This section finds the pressure at which the lattice parameter c of Al3Ga3AsP5 (P1) comes to 7.781 Å, within 0.003 Å, using calculations with SevenNet-l3i5 in SevenNet. Calculations are available only at 0, 0.5, 1, 1.5 and 2 GPa.

The first run, at 0 GPa, gives 7.829 Å.
The value found up to this point is too high. Pressure usually shortens the lattice parameters, so the search moves to 0.5 GPa, where the result is 7.812 Å.
A linear estimate from the two latest runs gives about 1.41 GPa. Running at 1.5 GPa, the closest available setting, yields 7.781 Å.
The result is within the tolerance, and with that the search is complete after three runs.